The volume per atom of CaLi2SiO4 (I-42m) should come to 9.372 Å³, within 0.040 Å³. The pressure that achieves this is sought with PET-MAD-S 1.6 in UPET 0.3.1. The available settings are 0, 2.5, 5, 7.5 and 10 GPa, and nothing in between can be run.

At 7.5 GPa, the first result is 9.526 Å³.

Current value: too high. It is known that pressure lowers the volume per atom. Accordingly, 10 GPa comes next and gives 9.352 Å³.

That is within the tolerance of the target, so the search ends.